The runs below search for the pressure that gives As3Se2S (P-3m1) a density of 6.55 g/cm³, allowing 0.06 g/cm³ either way. They were done with PBE+D3(BJ) in VASP. Calculations exist at 0, 5, 10, 15 and 20 GPa. Settings in between were not run.

The search starts at 0 GPa, where the result is 5.72 g/cm³.
The value so far is too low. Since pressure raises the density, the next run uses 10 GPa, which gives 6.44 g/cm³.
That moved toward the target without reaching it. Going further, to 15 GPa, gives 6.75 g/cm³.
No available setting gives a result close enough to 6.55 g/cm³. The target lies between the results of two neighbouring settings, 10 GPa and 15 GPa, and neither is within the tolerance. 10 GPa comes closest, with 6.44 g/cm³. On a straight line between the two results, the target falls at about 11.8 GPa.